Which of 11 crystals of space group P-1 has a density of 6.2 g/cm³, within 0.2 g/cm³? We answer this by calculating one candidate at a time with PBE in VASP.

The following table gives the known mean atomic mass of the candidates.

| candidate | mean atomic mass (u) |
|---|---|
| Zn | 65.38 |
| Zr3O8 | 36.51 |
| Zn3Al | 55.78 |
| As | 74.92 |
| AgPtC2N2 | 59.16 |
| PdPt3Se8 | 110.29 |
| NaSr | 55.30 |
| CaYC2N2 | 30.17 |
| Hg3H2 | 120.76 |
| CuAg4Au7 | 156.15 |
| NaH | 12.00 |

Earlier results for crystals of space group P-1 show that those with a higher mean atomic mass mostly have a higher density. This guides the choice of the next candidate.

1. We start with Zn3Al and obtain a density of 5.8 g/cm³.
2. Since we are below the target, we move to a higher mean atomic mass. Zn, at 65.38 u, gives 6.9 g/cm³.
3. Linear estimate from the last two points: a mean atomic mass of about 59.27 u. The closest remaining candidate is AgPtC2N2, at 59.16 u, and it yields 6.8 g/cm³.

After three runs, the search comes to an end without finding the crystal. With a target of 6.2 g/cm³, the results and the guiding rule narrow the mean atomic mass to the range from 55.78 u to 59.16 u. None of the candidates not yet computed lies inside it. The result closest to the target was that of Zn3Al, at 5.8 g/cm³.